The question here is which of 11 films with (010) faces has a net spin moment per atom of 2.191 μB, within 0.080 μB. We calculate the net spin moment per atom one candidate at a time with PBEsol in SIESTA 5.4.2. These calculations use structures that were relaxed with a different method, PBE.

The table below lists the density of states near the Fermi level for each candidate, taken from earlier calculations.

```
candidate       crystal structure    film  DOS within 0.2 eV of the Fermi level (states/eV per atom)
FeCo(010)                  P2_1/m  12.0 Å                                                        0.9
CoNiCu(010)                  Imm2   7.2 Å                                                        1.3
FeCoB2(010)                Pmc2_1  11.8 Å                                                        0.7
Fe3CoNi2(010)                C2/m   7.2 Å                                                        1.1
CrNiTe2(010)                 Imm2   5.7 Å                                                        0.8
MnFeCo2(010)                 Immm   8.1 Å                                                        1.0
Na2CoRuO4(010)               C2/m   7.6 Å                                                        0.5
ZrTiCrN3(010)                Imm2   8.8 Å                                                        0.3
TiVO4(010)                   Cmmm   9.9 Å                                                        0.4
TiV3O8(010)                  Immm   9.7 Å                                                        0.3
VNi2(010)                    Immm   3.6 Å                                                        1.5
```

We can use a trend from earlier results: among films with (010) faces, the density of states near the Fermi level and the net spin moment per atom mostly rise together. So when the net spin moment per atom should be larger, we pick a candidate whose density of states near the Fermi level is higher.

1. The first candidate is MnFeCo2(010), which gives 2.371 μB.
2. The result exceeds the target, so a lower density of states near the Fermi level is needed. FeCo(010) has 0.9 states/eV per atom and gives 2.247 μB.

The answer is FeCo(010), with 2.247 μB, found after two runs.